At which pressure does the mean nearest-neighbour distance of HfAlPd2 (Heusler) reach 2.71 Å, within 0.01 Å? Calculations with PBEsol in VASP 6.6.1 answer this. At settings other than 0, 4, 8 and 16 GPa, no runs can be done.

The search begins at 0 GPa, with a result of 2.75 Å.

The value so far is too high. Since pressure usually brings the atoms closer together, the next run moves to 4 GPa, which gives 2.73 Å.

By a linear estimate, the target lies at about 8.0 GPa. Running at the nearest setting, 8 GPa, yields 2.71 Å.

This falls within the tolerance, so the search for 2.71 Å ends with three runs.